**Adjusting the pressure to obtain a given density in PbAs2S4 (Pnma)**

The aim here is to find the pressure that gives PbAs2S4 (Pnma) a density of 5.180 g/cm³ within 0.040 g/cm³. All calculations were done with PBE in VASP. Only 0, 1.5, 3 and 6 GPa can be used as settings.

At 0 GPa, the first calculation yields 4.866 g/cm³.

The value so far is too low. Since pressure raises the density, I moved to 3 GPa, which gave 5.395 g/cm³.

Drawing a straight line through the two most recent results puts the target at roughly 1.8 GPa. The nearest setting I can use is 1.5 GPa. It gives 5.189 g/cm³.

This falls within the tolerance, which ends the search after three runs.